To settle which biaxial strain in the (0001) plane yields a volume per atom of 17.204 Å³ for Ti (hcp), within 0.030 Å³, a series of PBE calculations was run in the unnamed code. Runs are available at -2.4, -1.6, -0.8 and 0 % and at no other settings.

A first calculation at 0 % yields 17.392 Å³.
It is known that stretching a crystal usually gives it more volume. Since the value found so far is too high, the search shifts accordingly to -1.6 %, where the result is 17.052 Å³.
On a linear estimate, the target lies at about -0.88 %. The nearest setting that can be used is -0.8 %, and it gives 17.223 Å³.
That is within the tolerance, so the search ends there, after three runs.